Locating the biaxial strain in the (100) plane at which Ta2NbWMo2 (Cmm2) attains a prescribed volume per atom

Calculations with r2SCAN in the unnamed code are used to determine the biaxial strain in the (100) plane at which Ta2NbWMo2 (Cmm2) attains a volume per atom of 16.63 Å³, to within 0.02 Å³. The search is confined to the settings -1, -0.5, 0, +0.5 and +1 %, since these are the only ones at which a run can be made.

A first calculation at 0 % yields 16.71 Å³. It is known that stretching a crystal usually gives it more volume. With the current value too high, this fixes the side on which the search must continue, and the run with -0.5 % returned 16.62 Å³.

This lies within the tolerance, and the search ends here. Interpolating between the runs, one would reach exactly 16.63 Å³ at about -0.444 %.